There are 12 crystals that contain gallium to choose from. We look for one with a density of states near the Fermi level of 0.255 states/eV per atom, within 0.040 states/eV per atom. The density of states near the Fermi level is calculated with PBEsol in SIESTA 5.4.2, one candidate at a time. The mean nearest-neighbour distance of each candidate was calculated earlier. The next table gives these values.

```
candidate             mean nearest-neighbour distance (Å)
Ga2SbP (R3m)                                        2.446
Ga2CO (P3m1)                                        1.979
GaPb3 (Fm-3m)                                       3.326
Li2GaPTe (P4/mmm)                                   2.558
Zr6Ga2Co (P-62m)                                    2.736
Ti2Ga (P6_3/mmc)                                    2.628
Ga5Te3S2 (I4/mmm)                                   2.668
LiGa3 (Cu3Au type)                                  2.834
Zr6Ga2Pt (P-62m)                                    2.819
GaCu3Ag3Sb (R3m)                                    2.599
AlGaIn2AsN3 (Cm)                                    2.074
Ga2Au (antifluorite)                                2.654
```

The choice is guided by earlier results for crystals that contain gallium. In those, the mean nearest-neighbour distance and the density of states near the Fermi level mostly increase together. A larger mean nearest-neighbour distance therefore points to a higher density of states near the Fermi level. The first calculation is for GaPb3. It gives 0.620 states/eV per atom. Too high. We move to a smaller mean nearest-neighbour distance and choose LiGa3 (2.834 Å). The result is 0.345 states/eV per atom. By a straight line through the last two results, we need a mean nearest-neighbour distance of about 2.673 Å. Ga5Te3S2 has 2.668 Å, the nearest value left. Its result is 0.353 states/eV per atom. Ga5Te3S2 did not behave as the rule of thumb predicts. Its result moved away from the target. The mean nearest-neighbour distance is only a rough guide. We go on. We are above the target. Next is GaCu3Ag3Sb, with a smaller mean nearest-neighbour distance of 2.599 Å. Its result is 0.242 states/eV per atom. This crystal meets the tolerance. The search ends after four runs.